Selection by effective hole mass among crystals of 5 elements

Calculations with PBE+D3(BJ) in CP2K are used to identify, among 9 crystals of 5 elements, a crystal with an effective hole mass of 0.62 mₑ, within 0.06 mₑ. Candidates are taken one at a time. The structures used here had been relaxed previously with a separate method, PBEsol. The table below lists the band gap of each candidate as obtained in earlier calculations.

| candidate | structure | band gap (eV) |
|---|---|---|
| Rb2Ag2SiGeO6 | C2 | 1.5 |
| NaZnSiHO4 | P2_12_12_1 | 3.6 |
| Ba3Al3SiGe2H3 | R3 | 0.7 |
| CaLiSiHO4 | P2_1 | 5.0 |
| Zn2Cd2TeSe2S | P31m | 0.9 |
| CaLiGeHO4 | P2_1 | 4.0 |
| Zn2Cd2TeSe2S | P3 | 0.9 |
| Cs2Ag2SiGeO6 | C2 | 1.6 |
| ZnHgSiSe2S2 | P-4 | 1.2 |

For crystals of 5 elements, a larger band gap has in earlier results usually been accompanied by a larger effective hole mass. The next candidate was selected accordingly.

The first calculation, for CaLiGeHO4, yields an effective hole mass of 1.78 mₑ. To lower the result, a candidate with a smaller band gap is selected: ZnHgSiSe2S2 (1.2 eV), giving 0.58 mₑ. This crystal is therefore the one sought.